Picking one of the crystals of space group Pm-3m to match a maximum zone-centre phonon frequency without LO shift

Among 11 crystals of space group Pm-3m, I searched for a maximum zone-centre phonon frequency without LO shift of 231.7 cm⁻¹ within 20.0 cm⁻¹, running SevenNet-l3i5 in SevenNet 0.13.0 for one candidate at a time.

Earlier calculations give the following bulk moduli for the candidates:

| candidate | bulk modulus (GPa) |
|---|---|
| VCo3N | 219.08 |
| Hf3InN4 | 275.84 |
| VNi3N | 238.76 |
| Ca3MgO | 30.92 |
| NdNi3C | 135.30 |
| Ti3InN4 | 280.09 |
| La3YO | 53.73 |
| La3ZrO | 62.30 |
| Zr3InN4 | 240.26 |
| ZnSn3O4 | 136.25 |
| Y3TiN4 | 190.03 |

For crystals of space group Pm-3m, previous results show a trend: higher bulk modulus, mostly higher maximum zone-centre phonon frequency without LO shift. The choice of candidates follows it. First candidate: Zr3InN4, with a maximum zone-centre phonon frequency without LO shift of 412.2 cm⁻¹. Since the value is too high, a lower bulk modulus is needed. NdNi3C, with 135.30 GPa, gives 453.5 cm⁻¹. The result for NdNi3C moved away from the target, against the rule of thumb, so bulk modulus is not the only factor. Since the value is too high, a lower bulk modulus is needed. Ca3MgO, with 30.92 GPa, gives 230.6 cm⁻¹. That is close enough to 231.7 cm⁻¹ to be within the tolerance, so this crystal is the one sought.